The biaxial strain in the (001) plane is sought at which the volume per atom of CoNiSiGe (P2_1) comes to 12.22 Å³, to within 0.02 Å³. Runs use PBE with GPAW 26.7.0. The entries for this crystal cover -2, -1, 0, +1 and +2 % and no other settings.

First run: -2 %, giving 11.78 Å³.

The last result is too low. As stretching a crystal usually gives it more volume, the next candidate is 0 %, whose run gives 11.97 Å³.

By linear estimate from the last two runs, the target lies near +2.6 %. The run at +2 %, the closest setting available, gives 12.21 Å³.

This is within the tolerance of the target, and the search ends after three runs.